**AlCo (CsCl type): dependence of the density on pressure**

Calculations with PET-OMAD-S in UPET were used to find the pressure that brings the density of AlCo (CsCl type) to 6.559 g/cm³ within 0.020 g/cm³. Calculations are available only at 0, 3, 6, 9 and 12 GPa.

Starting at 9 GPa, the calculation gives 6.643 g/cm³.
Because pressure raises the density and the present value is too high, setting 6 GPa was taken next. It gave 6.549 g/cm³.
This meets the target within the tolerance, so the search terminates.
The setting that would give exactly 6.559 g/cm³, interpolated between the runs, is about 6.32 GPa.